# Screening crystals that contain manganese for a target bulk modulus

We search 11 crystals that contain manganese for a crystal with a bulk modulus of 174.3 GPa, accepting deviations up to 1.0 GPa. Each candidate is calculated separately with MEAM in LAMMPS.

The table below gives, for each candidate, the volume per atom obtained in earlier calculations.

```
candidate           volume per atom (Å³)
MnFeCoNi (P2/m)                     11.5
MnFe4Co3 (Cmm2)                     11.5
Mn2Co3Ni3 (P-4m2)                   11.3
Mn2FeCo9 (P4/mmm)                   11.2
MnFe2Co2Ni7 (P2/m)                  11.3
MnFe2Co (C2/m)                      11.7
MnCo4Ni3 (P-4m2)                    11.1
MnFe2Co4Ni5 (Pmm2)                  11.2
MnFe7 (P2/m)                        11.8
MnFeCo2 (Imm2)                      11.5
MnFe2 (Fmmm)                        11.9
```

In earlier results for crystals that contain manganese, those with a larger volume per atom have mostly shown a lower bulk modulus, and the selection of candidates relies on this.

For MnCo4Ni3, with which the search opens, the result is 190.8 GPa.

This is too high, so the next candidate should have a larger volume per atom. We choose MnFeCoNi, whose volume per atom is 11.5 Å³, and obtain 182.6 GPa.

The straight line through the last two results hits the target near 11.9 Å³ in volume per atom. Of the crystals left, MnFe2 is nearest, with 11.9 Å³. It comes out at 161.7 GPa.

By a straight line through the last two results, the target lies near a volume per atom of 11.7 Å³. MnFe2Co comes closest among the rest (11.7 Å³) and gives 180.5 GPa.

From the last two results on a straight line, the target lies at about 11.8 Å³ in volume per atom. The run on MnFe7 (11.8 Å³) gives 166.0 GPa.

With the target set at 174.3 GPa, the computed values and the rule behind the search indicate that the crystal sought should have a volume per atom somewhere between 11.7 Å³ and 11.8 Å³. None of the untried candidates lies in that range, so the search ends after five runs. The result that came nearest was 180.5 GPa, obtained for MnFe2Co.